We search 14 crystals of four elements for a density of 4.4 g/cm³, within 0.2 g/cm³, calculating one candidate after another with GFN1-xTB in tblite.

We already have the mean atomic mass of each candidate, shown below.

```
candidate,structure,mean atomic mass (u)
NbWMo2Se8,P3m1,92
Ga3In2AsP4,Imm2,64
GaInAsP,Cm,73
Al2Ga2AsP3,Amm2,45
GaIn4As3P2,R3m,82
GaB5AsN5,P3m1,22
Al3Ga2SbAs4,R3m,64
W3MoSe3S5,Pm,87
In4SbAs2P,P3m1,95
Al2GaInP4,P-4m2,45
Al2Ga6SbAs7,P3m1,70
AlGa2In3P6,Cm,58
Al7GaAs4P4,Pmm2,43
Al6GaAs6N,Imm2,50
```

Earlier results for crystals of four elements show that those with a higher mean atomic mass mostly have a higher density. We use this to choose the next candidate. The first candidate is Al6GaAs6N, and its density comes out as 4.1 g/cm³. Below the target, so a higher mean atomic mass is next: AlGa2In3P6 with 58 u. Result: 4.0 g/cm³. That run for AlGa2In3P6 moved away from the target. Mean atomic mass does not settle it by itself, and we carry on. Since that is too low, we choose Ga3In2AsP4, with a higher mean atomic mass of 64 u, and obtain 4.5 g/cm³. So this crystal is the one we were looking for.